This section looks for a density of 11.739 g/cm³, to within 0.300 g/cm³, among 8 crystals that contain platinum. The density of each candidate is computed separately with PET-OMAD-S in UPET.

Each candidate's mean atomic mass is known beforehand and is given here.

| candidate | structure | mean atomic mass (u) |
|---|---|---|
| ScPt2 | cubic Laves | 145.04 |
| GaPt3 | Cu3Au type | 163.74 |
| K2PtCl4 | P4/mmm | 59.30 |
| LiZrPt2 | Heusler | 122.08 |
| Ta3Pt | Pm-3n | 184.48 |
| Pt6Si2Ge | Cmcm | 144.36 |
| PtGe2 | fluorite | 113.45 |
| PtIr7 | Fmm2 | 192.58 |

For crystals that contain platinum, earlier results indicate that the density is mostly higher where the mean atomic mass is higher. The choice of candidates follows this.

A first calculation for PtIr7 gives 22.568 g/cm³.

The value is too high, so we turn to PtGe2, whose mean atomic mass is lower at 113.45 u. Its result is 10.481 g/cm³.

A linear estimate from the last two results places the target near a mean atomic mass of 121.69 u. The closest remaining candidate is LiZrPt2, at 122.08 u, with 12.775 g/cm³.

For the target of 11.739 g/cm³, the computed values and the search rule place the required mean atomic mass between 113.45 u and 122.08 u. No remaining candidate has mean atomic mass in this range, so the search was stopped after three runs. The nearest value obtained was 12.775 g/cm³, for LiZrPt2.